The aim is a crystal with a basal-plane lattice thermal conductivity at 300 K of 64.9 W/(m K), within 2.0 W/(m K), chosen from 8 crystals of space group I-4m2. Candidates are calculated one by one with PET-OMat-S in UPET.

I already know the mean atomic mass of all candidates. Here it is:

| candidate | mean atomic mass (u) |
|---|---|
| Al2GaP3 | 36.1 |
| Ga3AsP2 | 57.7 |
| Al2InN3 | 35.1 |
| In3SbP2 | 88.0 |
| MgZn2Se3 | 65.3 |
| AlGa2In2P5 | 55.1 |
| Al2In3N5 | 46.8 |
| In3BiP2 | 102.6 |

Among crystals of space group I-4m2, a higher mean atomic mass has mostly gone with a lower basal-plane lattice thermal conductivity at 300 K in earlier results, so I let that steer the search. The first candidate is AlGa2In2P5. It gives 35.7 W/(m K). Since the value lies below the target, I choose a crystal with a lower mean atomic mass. This is Al2InN3 (35.1 u), which gives 101.6 W/(m K). A linear estimate from the last two runs gives a mean atomic mass of about 46.2 u. The closest candidate still available is Al2In3N5, at 46.8 u, and it comes out at 64.2 W/(m K). The result lies within the tolerance of the target, which makes this the crystal I wanted.